## SrBi2O6 (P-31m): strain along [11-20] under uniaxial stress required for a target band gap

For SrBi2O6 (P-31m), the aim is a band gap of 3.49 eV, within 0.01 eV, by adjusting the strain along [11-20] under uniaxial stress. Each run is calculated with DD-r2SCANH in VASP. Before these calculations, the structures were relaxed with r2SCAN. Runs could be performed at 0, +1, +2 and +3 % and at no other settings.

The search starts at +1 %, which gives 3.42 eV. Since the value is too low and one run leaves the direction open, the next run is at +2 %, giving 3.35 eV. Drawn through the last two runs, a straight line meets the target at about 0.0 %. The next run is at 0 %, the nearest setting, and gives 3.49 eV. This is close enough to the target, and three runs suffice.